Search among crystals that contain vanadium for a set mean nearest-neighbour distance

Search among 12 crystals that contain vanadium for a mean nearest-neighbour distance of 2.67 Å, tolerance 0.03 Å. Method: SevenNet-0 in SevenNet 0.13.0, one candidate per run.

The table lists the known mean atomic mass of each candidate.

```json
[
  {"candidate": "Ti2VCN2", "structure": "P-3m1", "mean atomic mass (u)": 31},
  {"candidate": "HfV3N4", "structure": "Cmmm", "mean atomic mass (u)": 48},
  {"candidate": "V3Mo", "structure": "Fm-3m", "mean atomic mass (u)": 62},
  {"candidate": "ZrVCN", "structure": "P3m1", "mean atomic mass (u)": 42},
  {"candidate": "TaVN2", "structure": "P3m1", "mean atomic mass (u)": 65},
  {"candidate": "VMoC2", "structure": "P-3m1", "mean atomic mass (u)": 43},
  {"candidate": "ScVMnOs", "structure": "F-43m", "mean atomic mass (u)": 85},
  {"candidate": "Nb5VNi2", "structure": "P-4m2", "mean atomic mass (u)": 79},
  {"candidate": "TiVO4", "structure": "P-42_1m", "mean atomic mass (u)": 27},
  {"candidate": "TiVGe4", "structure": "F222", "mean atomic mass (u)": 65},
  {"candidate": "TiV3O8", "structure": "Pmmm", "mean atomic mass (u)": 27},
  {"candidate": "V2Ga5", "structure": "P4/mbm", "mean atomic mass (u)": 64}
]
```

Earlier results on crystals that contain vanadium are used here. In that group, the mean nearest-neighbour distance is mostly larger where the mean atomic mass is higher.

We start with HfV3N4. Result: 2.08 Å. Too low. Next is a crystal with a higher mean atomic mass: ScVMnOs, at 85 u. It gives 2.68 Å. This crystal fits the target 2.67 Å. The search ends here, after two runs.